Which of 11 crystals of four elements has an effective electron mass of 0.04 mₑ, within 0.01 mₑ? To find out, the effective electron mass is calculated with LDA in CP2K 2026.2 for one candidate at a time. For every candidate the band gap is already known from earlier calculations. The table below collects these values.

| candidate | structure | band gap (eV) |
|---|---|---|
| ScInGe2O7 | C2 | 3.01 |
| Al4SbAsP2 | P-42m | 0.55 |
| YScAl2N4 | Cm | 0.79 |
| Al2Ag2Se3S | C2 | 1.29 |
| Ga2B2AsN3 | P-6m2 | 0.64 |
| Zn3CdHgS5 | R3m | 0.60 |
| Si3Ge2CN8 | Pm | 1.69 |
| AlGa2In2P5 | I-4m2 | 1.10 |
| Pb4TeSeS2 | P3m1 | 0.69 |
| RbKAl2Br8 | Cmmm | 2.28 |
| AlGaInAs3 | Imm2 | 0.47 |

Within crystals of four elements, earlier results show the effective electron mass mostly rising as the band gap does, so that a larger band gap points to a larger effective electron mass. This guides the selection.

We begin with Al4SbAsP2, which gives 0.22 mₑ. Above the target as it is, this result calls for a crystal with a smaller band gap. The choice falls on AlGaInAs3, with 0.47 eV, which gives 0.04 mₑ. This crystal is the one sought, and the search ends after two runs.